A worked example: setting the density of Nb3CN2 (C2/m) through the biaxial strain in the (001) plane

The task is to find the biaxial strain in the (001) plane at which Nb3CN2 (C2/m) has a density of 8.41 g/cm³, allowing a deviation of 0.01 g/cm³. To do so, we perform calculations with PBEsol in Quantum ESPRESSO 7.5. The calculations can be carried out only at the following settings: -2.25, -1.5, -0.75 and 0 %.

At 0 %, the calculated value is 8.26 g/cm³.

The current value is too low. From physics we expect the following: stretching a crystal usually lowers its density. Following this, we continue with -1.5 % and obtain 8.41 g/cm³.

With this result the target is met within the tolerance. In total the search required two runs.